### Searching crystals of space group R-3m for a target maximum zone-centre phonon frequency without LO shift

Using MACE-MPA-0 in MACE 0.3.16, we calculate the maximum zone-centre phonon frequency without LO shift of 14 crystals of space group R-3m one by one until one reaches 152.9 cm⁻¹, within 30.0 cm⁻¹. The following table collects the bulk modulus of the candidates from earlier calculations.

```
candidate    bulk modulus (GPa)
HgPb2B2O6                  88.4
KLuTe2                     27.9
Ga3AlN4                   211.5
Zr2Hf2GeO10               232.3
Zr2HfNbO8                 251.7
GaIn3Cd2O8                131.2
SiGe5N8                   206.1
LuYCu6                     79.3
Sc2AsSe                    71.5
LaTlTe2                    29.3
Al5Ni2                     98.0
TiTaGe2                   142.6
Sb                         36.9
Mn2CdFe4Ge                135.5
```

Within crystals of space group R-3m, the maximum zone-centre phonon frequency without LO shift has mostly been higher where the bulk modulus is higher, according to earlier results. This rule, limited to crystals of space group R-3m, steers the choice of candidates.

The first calculation, for SiGe5N8, gives a maximum zone-centre phonon frequency without LO shift of 804.0 cm⁻¹.

The value is too high. A lower bulk modulus should help, so Sb (36.9 GPa) is next. Its result is 163.4 cm⁻¹.

The search ends with Sb, whose value of 163.4 cm⁻¹ meets the target of 152.9 cm⁻¹. It took two runs.